# Searching crystals of space group P2/m for a target formation energy

Which of these 12 crystals of space group P2/m has a formation energy of -2.150 eV/atom, give or take 0.100 eV/atom? We go through them one by one, computing the formation energy with SevenNet-l3i5 in SevenNet.

Earlier calculations provide the mean nearest-neighbour distance for all of the candidates, collected in this table:

| candidate | mean nearest-neighbour distance (Å) |
|---|---|
| Mn3FeSb4 | 2.67 |
| HfSn3O8 | 2.09 |
| LaYO3 | 2.33 |
| Co3Ni5 | 2.46 |
| GaInTeSe | 2.85 |
| Hf3SiO8 | 1.96 |
| ScGaSnO5 | 1.97 |
| HfTiCr2N4 | 2.09 |
| Ti3SiO8 | 1.88 |
| Zr3SiO8 | 1.98 |
| HfTiV2N4 | 2.11 |
| TaNbSe5 | 2.49 |

Earlier results for crystals of space group P2/m show that a larger mean nearest-neighbour distance mostly goes with a higher formation energy, and we use that to pick the next candidate.

First up is HfTiV2N4, which gives -1.410 eV/atom.

The value lies above the target. A crystal with a smaller mean nearest-neighbour distance should help, so Hf3SiO8 (1.96 Å) is next, giving -3.208 eV/atom.

Since that is too low, HfSn3O8, with a larger mean nearest-neighbour distance of 2.09 Å, is next. Result: -2.116 eV/atom.

So this is the crystal we were looking for.